We searched 11 crystals that contain molybdenum for one with a minimum direct gap of 1.342 eV, to within 0.020 eV. Candidates were calculated one after the other with LDA in GPAW. Before these calculations, the structures were relaxed with a different method, rVV10.

The following table gives the known mean atomic mass of each candidate.

| candidate | mean atomic mass (u) |
|---|---|
| WMoTe4 (Cm) | 131.7 |
| WMoTe2Se2 (P3m1) | 115.5 |
| Mo4Te7Se (Pm) | 113.0 |
| WMo3Te8 (P-6m2) | 124.4 |
| WMoTe4 (Pmma) | 131.7 |
| MoTeS (Cm) | 85.2 |
| Mo4Te3Se4S (Pm) | 92.9 |
| W3MoS8 (P-6m2) | 75.3 |
| WMoO6 (Pm) | 47.0 |
| WMo3Se8 (P-6m2) | 92.0 |
| WMoTe2S2 (P3m1) | 99.9 |

Earlier results for crystals that contain molybdenum show that those with a higher mean atomic mass mostly have a smaller minimum direct gap. We use this to guide the choice of candidates. We started with WMo3Te8, which gives 0.844 eV. Too low a value calls for a lower mean atomic mass. The next candidate is WMoTe2S2, at 99.9 u, and it gives 1.148 eV. Fitting a straight line to the last two results gives a mean atomic mass of about 84.3 u for the target. The next candidate is MoTeS (85.2 u), the nearest one remaining, which gives 1.118 eV. The rule of thumb fails for MoTeS, whose result lies further from the target. The mean atomic mass alone does not determine the outcome, so we proceed with further candidates. Since the result is too low, we moved to a lower mean atomic mass and calculated W3MoS8 (75.3 u), obtaining 1.354 eV. This crystal therefore meets the requirement, and no further candidates need to be calculated.